Here the question is which of 9 crystals that contain lead reaches a formation energy of -1.1220 eV/atom, give or take 0.1000 eV/atom. The formation energy is computed for one candidate at a time, with PBE in CP2K 2026.2.

For all candidates, the mean atomic mass is known in advance:

```
candidate           mean atomic mass (u)
LiPbP (P4_2/mmc)                    81.7
SrZrTiPbO6 (Pm)                     53.0
Ru3PbO8 (C2/m)                      53.2
SiSnPb (P3m1)                      118.0
Si3GeSn3Pb2C3 (Cm)                  80.3
In2Au3Pb (C2)                      171.3
Li2InPb (P4/mmm)                    84.0
Ba2TiPbO6 (Fm-3m)                   62.6
Sr2HfPbO6 (Pmm2)                    65.7
```

Earlier results for crystals that contain lead show that those with a higher mean atomic mass mostly have a higher formation energy, and we use this to guide the choice.

The first candidate is SrZrTiPbO6, and its formation energy comes out as -2.7880 eV/atom. This is too low, so we move to a crystal with a higher mean atomic mass: SiSnPb, with 118.0 u. It gives 0.3497 eV/atom. A linear estimate from the last two results places the target near a mean atomic mass of 87.5 u. The nearest remaining candidate is Li2InPb (84.0 u), which yields -0.2699 eV/atom. The result lies above the target, so we pick Ru3PbO8, whose mean atomic mass of 53.2 u is lower. Its result is -0.9407 eV/atom. After four runs, we stop the search without having found the crystal we were looking for. The rule we followed, together with the values obtained so far, places the wanted mean atomic mass between 53.0 u and 53.2 u. No candidate left on the list lies in that interval. The nearest value we obtained was -0.9407 eV/atom, for Ru3PbO8.